For GdYN2 (P-6m2), we look for the pressure giving a maximum zone-centre phonon frequency without LO shift of 477.4 cm⁻¹, accepting results within 4.0 cm⁻¹. The calculations use PET-OMat-S in UPET 0.3.1. Only the settings 0, 5, 10 and 15 GPa are available for runs in this workflow.

We start at 0 GPa, which gives 405.4 cm⁻¹. With the first run at the limit of the range giving too low a value, the remaining settings all lie on one side of it. Of these, 10 GPa is taken next. The result is 454.4 cm⁻¹.

A straight line through the last two runs reaches the target at about 14.7 GPa. The nearest available setting is 15 GPa, which gives 475.7 cm⁻¹. As this falls within the tolerance, the search is complete after three runs.